# Control of volume per atom in FeCoPd (P3m1) by share of Pd replaced by Ni

We seek the share of Pd replaced by Ni for which the calculated volume per atom of FeCoPd (P3m1) equals 12.176 Å³ within 0.080 Å³. All runs use EAM in LAMMPS 22 Jul 2025. Calculations are available only at the following settings: 0, 33.3, 66.7 and 100 %.

We begin at 0 %, which yields 12.695 Å³. An extreme setting was used first, and the value it produced is above the target. Because no setting lies further out, the search proceeds inward to 33.3 %, which gives 12.217 Å³. The target is reached within the tolerance after two runs, and the search ends here.